Runs with LAK in VASP are made on 8 films that contain selenium, one candidate at a time, to find one with an ionisation energy of 5.1 eV to within 0.1 eV. The crystal structures had been relaxed beforehand with PBE. From earlier work, the band gap of each candidate is as follows.

```
candidate,crystal structure,film,band gap (eV)
SnPb2Se2S(11-20),P3m1,8.6 Å,1.31
Pb6SeS5(100),C2/m,6.4 Å,0.33
NaBiSeS(11-20),R3m,8.3 Å,2.10
GeSe2(110),I-42d,15.0 Å,1.87
MgSe(110),rock salt,9.7 Å,1.44
Bi2SeO2(101),I4/mmm,11.2 Å,1.90
Pb2SeS(11-20),R-3m,8.6 Å,1.67
BaSeO4(100),Pnma,4.6 Å,4.70
```

For films that contain selenium, earlier data show a higher ionisation energy mostly accompanying a larger band gap. That trend informs which candidate comes next.

Starting with Pb2SeS(11-20): 4.9 eV.

Below target, hence a candidate with a larger band gap: Bi2SeO2(101), with 1.90 eV, giving 4.7 eV.

Bi2SeO2(101) went the wrong way, contrary to the rule of thumb. Clearly band gap does not settle the matter on its own, and we carry on. As the result is below the target, the next candidate should have a larger band gap. NaBiSeS(11-20), at 2.10 eV, comes out at 5.1 eV.

That matches the target of 5.1 eV. Search closed after three runs.